Selection of a crystal with a target ionisation energy from films with (10-10) faces

The question is which of 11 films with (10-10) faces has an ionisation energy of 4.62 eV, within 0.05 eV. Candidates were calculated one after another with PBE+D3(BJ) using CP2K 2026.2.

The band gap of each candidate, as known from earlier calculations, is listed in the following table.

\begin{tabular}{lrrr}
\hline
candidate & crystal structure & film & band gap (eV) \\
\hline
CdS(10-10) & wurtzite & 10.7 Å & 1.48 \\
ZnO(10-10) & wurtzite & 5.6 Å & 1.35 \\
SiC(10-10) & wurtzite & 21.4 Å, H-capped & 2.47 \\
LiCl(10-10) & wurtzite & 13.6 Å & 5.84 \\
CdSe(10-10) & wurtzite & 14.9 Å & 1.07 \\
Al4As3P(10-10) & – & 14 Å, P at the surface & 1.64 \\
Al4SbAs3(10-10) & – & 14 Å, Sb at the surface & 0.69 \\
AlGa2In3As3P3(10-10) & P31m & 18.5 Å & 0.73 \\
Al4As3N(10-10) & – & 14 Å, N at the surface & 0.97 \\
AlAs(10-10) & – & 14 Å, As at the surface & 1.51 \\
Al2GaB3P3N3(10-10) & P31m & 9.6 Å & 1.65 \\
\hline
\end{tabular}

Earlier results for films with (10-10) faces show that those with a larger band gap mostly have a higher ionisation energy. This relation was used to guide the choice of candidates.

1. A value of 7.63 eV was obtained for the first candidate, LiCl(10-10).
2. As the value exceeded the target, Al4As3N(10-10), whose band gap is smaller at 0.97 eV, was calculated next and gave 4.88 eV.
3. A crystal with a smaller band gap was needed after this high value, and Al4SbAs3(10-10), at 0.69 eV, was calculated, giving 4.43 eV.
4. A crystal with a larger band gap was needed after this low value, and AlGa2In3As3P3(10-10), at 0.73 eV, was calculated, giving 4.64 eV.

This crystal is thus the one that was looked for, and no further candidates were calculated.